We ask what biaxial strain in the (100) plane brings the volume per atom of Ge5SnN8 (Pm) to 13.30 Å³, allowing a deviation of 0.02 Å³. The answer is sought through calculations with PET-OMat-S in UPET 0.3.1. Runs are possible at no settings other than -1, -0.5, 0, +0.5 and +1 %, so the question can be answered only to within the spacing of this set.

Starting at +1 %, one obtains 13.56 Å³. It is known that stretching a crystal usually gives it more volume. With the current value too high, this fixes the side on which the search must continue, and the run with +0.5 % returned 13.48 Å³. A straight line through the last two runs reaches the target at about −0.62 %. The nearest available setting is −0.5 %, which gives 13.31 Å³. The value is within the tolerance, so the search stops at this point.